### Finding the right pressure for a target lattice parameter b in Ni3PtSi3Ge (Pm)

My question here is simple: what pressure brings the lattice parameter b of Ni3PtSi3Ge (Pm) to 3.423 Å, give or take 0.002 Å? To find out, I ran PBEsol calculations in VASP. The settings available to me were limited to 0, 2, 4 and 8 GPa.

I started at 8 GPa and got 3.397 Å. So far the value was too low. It is well established that pressure usually shortens the lattice parameters, so the next setting to try was 2 GPa, and it gave 3.424 Å.

That result lies within the tolerance, so two runs were all it took. If I interpolate between my runs, the value should be exactly 3.423 Å near 2.22 GPa.